### Finding the biaxial strain in the (010) plane that gives ZrHf2Si3N8 (P1) the volume per atom I want

Which biaxial strain in the (010) plane brings the volume per atom of ZrHf2Si3N8 (P1) to 11.805 Å³, within 0.030 Å³, can be answered with PBEsol calculations in VASP, and that is what was done here. The choice is restricted to -2, -1, 0, +1 and +2 %, since those are the only settings at which runs can be made.

The first run, at 0 %, gives 11.530 Å³.

Because stretching a crystal usually gives it more volume, a result that is too low points toward +2 %. Running that setting gives 11.821 Å³. The result is within the tolerance, which ends the search after two runs.